We want the band gap of Ga3InSe3S (P3m1) to come to 1.484 eV, give or take 0.050 eV, and we look for the biaxial strain in the (0001) plane that does this. Each run is an HSE06@PBE calculation in GPAW. Before these calculations, the structures had been relaxed with PBE+D3(BJ), which is not the method used for the values here. Our choice is restricted to -2.4, -1.2, 0, +1.2 and +2.4 %, because these are the only settings at which a run can be done.

We begin with -2.4 %, which gives 1.987 eV.

With the first run at one end of the range giving too high a value, the search can only continue toward the other end. The next step is 0 %, which yields 1.506 eV.

Since this lies within the tolerance, we stop here.